**Candidate search for a given shear modulus among crystals that contain magnesium**

12 crystals that contain magnesium are candidates. Goal: shear modulus 78 GPa within 2 GPa. The shear modulus of each is computed in turn with MACE-MPA-0 in MACE. Previously calculated formation energies of the candidates are as follows.

```
candidate,structure,formation energy (eV/atom)
Mg4ZnCdAs4,Pm,-0.44
Mg2Zn3CdO6,Pm,-1.82
Mg5Cd2Hg3TeSeS8,Pm,-0.81
MgGa6Ir6,P6/mmm,-0.27
MgGa2P2,R-3m,-0.39
MgZnCdO3,P1,-1.80
MgCd2HgSe4,Pmm2,-0.68
Mg2SiO4,spinel,-2.89
MgCu3O4,Pm-3m,-1.14
MgSc2ZrO6,P2_1/c,-3.38
MgHfO3,Cmce,-3.29
MgCuO2,Cm,-1.63
```

For crystals that contain magnesium, earlier results indicate that shear moduli mostly fall as formation energies rise. Candidates are chosen accordingly.

Mg5Cd2Hg3TeSeS8 is calculated first: 16 GPa. That is too low. Next comes a crystal with a lower formation energy: MgHfO3, at -3.29 eV/atom. It gives 71 GPa. Below target. MgSc2ZrO6, whose formation energy is lower at -3.38 eV/atom, gives 77 GPa. MgSc2ZrO6 meets the target of 78 GPa with 77 GPa, after three runs.